The task is to bring the minimum direct gap of AlBN2 (P3m1) to 5.38 eV, within 0.02 eV, by changing the pressure. Each run is an AM05 calculation in VASP 6.6.1. The choice is limited to 0, 4, 8 and 16 GPa. A run at a setting in between is not possible.

The first setting is 0 GPa. It gives 5.07 eV.
The first run already sat at an end of the range and came out too low. So the search can only move in one direction. We try 4 GPa next. It gives 5.20 eV.
A linear estimate puts the target at about 9.5 GPa. We choose the nearest setting, 8 GPa. The run gives 5.32 eV.
Still not there. We continue in the same direction to 16 GPa, which gives 5.39 eV.
This is close enough to 5.38 eV. The search ends after four runs.
By interpolation, the setting for exactly 5.38 eV is about 14.86 GPa.